Selenium-doped crystals: screening for a target substitution energy

This entry records a search among 14 selenium-doped crystals for one with a substitution energy of 7.457 eV, to within 0.300 eV. Candidates are calculated one after another using HSE06 in the unnamed code. The change in volume per atom of each candidate is known from earlier calculations and is listed below.

```
candidate    crystal structure                      defect  change in volume (%)
Sr3Ti2O7                I4/mmm  Se-doped, cell of 48 atoms                   4.0
AlCuO2                P6_3/mmc  Se-doped, cell of 32 atoms                   5.2
Ge3N4                   P6_3/m  Se-doped, cell of 42 atoms                   0.7
Li7TaO6                     R3  Se-doped, cell of 56 atoms                   4.4
Ga2S3                     P6_1  Se-doped, cell of 30 atoms                   0.7
Cu2GeS3                   Imm2  Se-doped, cell of 30 atoms                   1.1
MgCd2Hg2Te5              I-4m2  Se-doped, cell of 30 atoms                  -1.2
ZnO                  rock salt  Se-doped, cell of 54 atoms                   3.4
Ca2SiO4                 I4/mmm  Se-doped, cell of 35 atoms                   8.7
Ti2AlN                P6_3/mmc  Se-doped, cell of 32 atoms                   4.5
BeSiN2                  Pna2_1  Se-doped, cell of 64 atoms                   2.8
Ti2InN                P6_3/mmc  Se-doped, cell of 32 atoms                   4.9
MgSiO3                    Pnma  Se-doped, cell of 40 atoms                   6.3
CdGeP2                   I-42d  Se-doped, cell of 32 atoms                   1.6
```

Earlier results for selenium-doped crystals show that those with a larger change in volume per atom mostly have a higher substitution energy. This trend guides the choice of candidates here. Starting with Se-doped MgCd2Hg2Te5, the result was -0.007 eV. The result falls short of the target. The next candidate is therefore Se-doped Ti2InN, whose change in volume per atom is larger at 4.9 %. Its result was 3.891 eV. The value lies below the target. The next calculation was for Se-doped Ca2SiO4, which has a larger change in volume per atom (8.7 %), and the result was 7.657 eV. This identifies the crystal in question, and no further candidates were examined.